At which pressure does the volume per atom of CsNaPdI2Br4 (I-4m2) come to 32.4 Å³, within 0.3 Å³? r2SCAN calculations in the unnamed code were used to find out. The available runs covered 0, 1.5, 3 and 6 GPa, and nothing in between or beyond.

The first run, at 0 GPa, gave 34.8 Å³. It was known that pressure lowers the volume per atom. As the current value was too high, the search moved to 3 GPa, which gave 30.6 Å³.

The last two runs, joined by a straight line, indicated about 1.7 GPa. At 1.5 GPa, the closest available, the result was 32.3 Å³. That value lay within the tolerance, and the search was closed.